I am looking for the strain along [001] under uniaxial stress at which the volume per atom of TiNb5W2C4 (Pm) comes to 13.57 Å³ (within 0.01 Å³), using PET-MAD-S 1.6 in UPET. My runs are restricted to -0.8, 0, +0.8 and +1.6 %.

My first calculation was at 0 %. The result is 13.48 Å³. The value so far was too low. Since stretching a crystal usually gives it more volume, I moved to +1.6 %, on the side this points to, and obtained 13.57 Å³. This meets the target within the tolerance, so I concluded the search after two runs.